### Crystals that contain indium: which one has the wanted minimum optical phonon frequency

Among 10 crystals that contain indium, one with a minimum optical phonon frequency of 92.8 cm⁻¹ is sought, within 2.0 cm⁻¹. The candidates are calculated one by one with PBE in VASP. Earlier calculations give the volume per atom for every candidate. They are listed here.

| candidate | structure | volume per atom (Å³) |
|---|---|---|
| Cs2NaInCl6 | Fm-3m | 31.050 |
| Al2Ga3InN6 | P-4m2 | 12.018 |
| Al5InP6 | P31m | 21.660 |
| Al2In3As2P3 | R3m | 25.251 |
| Ga4InAs2P3 | R3m | 23.064 |
| InHF2 | P4/mmm | 16.886 |
| GaInAsP | R3m | 25.107 |
| Li4InAg3S4 | P-43m | 19.735 |
| YSc2InN4 | Cmmm | 12.761 |
| ScInCu2O4 | P2/m | 13.733 |

For crystals that contain indium, earlier data link volume per atom and minimum optical phonon frequency in opposite directions. A larger volume per atom mostly comes with a lower minimum optical phonon frequency. The search follows this link.

Candidate one is GaInAsP. Its calculated minimum optical phonon frequency is 55.8 cm⁻¹. This is too low. So a crystal with a smaller volume per atom is next: InHF2, with 16.886 Å³. It gives 48.6 cm⁻¹. The result for InHF2 moved away from the target, against the rule of thumb. So the volume per atom is not all that counts. The search goes on. Since the value falls short of the target, the next candidate should have a smaller volume per atom. The calculation for Al2Ga3InN6, whose volume per atom is 12.018 Å³, gives 91.7 cm⁻¹. The search is complete after three runs. This crystal meets the target.